The question is which of 9 crystals of space group P1 has a minimum direct gap of 1.0 eV, within 0.1 eV. The minimum direct gap is calculated for one candidate at a time with PBEsol in Quantum ESPRESSO 7.5. The following table lists the candidates with their previously known mean atomic mass.

<table>
<tr><th>candidate</th><th>mean atomic mass (u)</th></tr>
<tr><td>GaIn5As2P4</td><td>76.5</td></tr>
<tr><td>Al3Ga4As7</td><td>63.2</td></tr>
<tr><td>Mg4SiGeSn2N8</td><td>34.2</td></tr>
<tr><td>Al3Ga5N8</td><td>33.9</td></tr>
<tr><td>La3Y3TaNbO14</td><td>53.7</td></tr>
<tr><td>Mg4Si2GeSnN8</td><td>28.5</td></tr>
<tr><td>Ga6Sb2As3P</td><td>76.5</td></tr>
<tr><td>La3Y3TaNbS14</td><td>63.9</td></tr>
<tr><td>La3Y3TaNbSe14</td><td>93.8</td></tr>
</table>

For crystals of space group P1, the minimum direct gap is mostly smaller where the mean atomic mass is higher, according to earlier results. This relation informs the selection.

The first crystal taken up is Mg4Si2GeSnN8, and its minimum direct gap is found to be 2.9 eV.

Since the value exceeds the target, the next candidate should have a higher mean atomic mass. The calculation for La3Y3TaNbS14, whose mean atomic mass is 63.9 u, gives 1.0 eV.

This satisfies the tolerance, so the crystal is the one sought. The search required two runs in total.